This search uses revPBE+D3(BJ) in VASP 6.6.1 to calculate the volume per atom of 8 crystals that contain fluorine, one at a time, until one comes to 16.03 Å³ within 0.10 Å³.

Already known for all candidates is the mean atomic mass, listed below.

```
candidate        mean atomic mass (u)
LiHF2 (R-3m)                    11.49
SrCd2F6 (P-3m1)                 47.38
Zn3CdF8 (Pm-3m)                 38.38
NaF (rock salt)                 20.99
SrCa2F6 (P-3m1)                 31.31
SrMg2F6 (P-3m1)                 27.80
Sr3CdF8 (Pm-3m)                 43.94
AgHF2 (R-3m)                    36.72
```

Previous results for crystals that contain fluorine point to a simple pattern. Where the mean atomic mass is higher, the volume per atom is mostly larger as well, and the search follows that. The search opens with AgHF2, and the result is 14.88 Å³. Too low, so the next pick has a higher mean atomic mass. That is Sr3CdF8, at 43.94 u, and it comes out at 16.04 Å³. This crystal meets the target, so the search is done.